Which pressure brings the density of Rh (fcc) to 13.396 g/cm³, give or take 0.040 g/cm³? The answer comes from PBEsol calculations in Quantum ESPRESSO. At present, the runs are limited to 0, 5, 10, 15 and 20 GPa.

At 5 GPa, the starting run gives 12.831 g/cm³.
So far the result is too low, and pressure raises the density. This points to 10 GPa as the next setting. It gives 13.024 g/cm³.
A linear estimate from the previous two runs gives about 19.6 GPa. Next comes 20 GPa, the nearest available setting, with 13.380 g/cm³.
This is within the tolerance, so the search ends here.